Problem: find the biaxial strain in the (10-10) plane at which the strain normal to the plane of Li4ZnIn2Co (R3m) reaches -1.01 % within 0.20 %. The strain normal to the plane is calculated with CHGNet 0.3.0 in the chgnet package. Only the settings -1.6, -0.8, +0.8 and +1.6 % can be computed.

The first run, at +1.6 %, gives -1.88 %. It is known that a crystal that is stretched in a plane usually gets thinner across it. With the present value too low, the next run uses -0.8 % and gives 0.98 %. A straight line through the two most recent runs puts the target at roughly +0.87 %. The next run uses +0.8 %, the closest possible setting, and yields -0.94 %. The deviation from -1.01 % is within the tolerance. The search is complete after three runs.